## Volume per atom search among crystals of the Cu3Au type

Candidates: 11 crystals of the Cu3Au type. Target volume per atom 11.6 Å³ ± 0.2 Å³. One calculation per candidate, LDA, VASP 6.6.1. Known mean atomic mass for all candidates:

```
candidate  mean atomic mass (u)
ZnFe3                     58.23
Pd3Pb                    131.62
Cr3Ge                     57.15
InPt3                    175.01
Ni3Au                     93.26
TiIr3                    156.13
V3Ag                      65.17
Cu3Ag                     74.63
LaGe3                     89.20
Al3Co                     34.97
VRh3                      89.92
```

The choice of candidates relies on earlier results for crystals of the Cu3Au type, in which a higher mean atomic mass has mostly come with a larger volume per atom.

Began with Pd3Pb, which gives 16.1 Å³.

Above target, so lower mean atomic mass next: Cr3Ge, mean atomic mass 57.15 u, gives 11.5 Å³.

This is the crystal sought. Search closed.